## A wanted minimum direct gap among crystals of four elements: work so far

My aim is a crystal among 17 crystals of four elements with a minimum direct gap of 0.671 eV, give or take 0.100 eV. I run SCAN calculations in GPAW 26.7.0 for one candidate after another. For the structures I used geometries previously relaxed with PBE. The following table lists the known mean atomic mass for each candidate.

| candidate | structure | mean atomic mass (u) |
|---|---|---|
| AuSn2PO6 | Pmm2 | 56.14 |
| ScGaCu2O4 | P-3m1 | 38.22 |
| CaMgAsBr | Pmm2 | 54.80 |
| LaGa3B4O12 | R32 | 29.17 |
| AlGaCu2O4 | P-3m1 | 35.97 |
| TaAg2SbO6 | R-3 | 61.44 |
| Ba2LaTaO6 | Fm-3m | 69.05 |
| Al2GaInSb4 | Pm | 90.69 |
| Al2GaSb2As | Pm | 73.69 |
| BaSrTi2O6 | Cm | 41.67 |
| Rb2K2Se3S3 | Cm | 58.22 |
| Cd3PbTe2Se2 | Pm | 119.70 |
| Zn2CdHgS4 | P3m1 | 71.50 |
| Sr2TaAlO6 | P4/mmm | 47.92 |
| Li2TaNbO6 | Amm2 | 38.37 |
| Cs2SnPbCl6 | P4/mmm | 80.44 |
| AlGaIn2O6 | R3 | 42.23 |

For crystals of four elements, the minimum direct gap is mostly smaller where the mean atomic mass is higher, according to earlier results. This guided my choice.

The first calculation, for CaMgAsBr, gives 1.676 eV.

The value is above the target. I therefore chose Al2GaSb2As, with its higher mean atomic mass of 73.69 u, and got 0.590 eV.

This meets the target: Al2GaSb2As gives 0.590 eV, after two runs in total.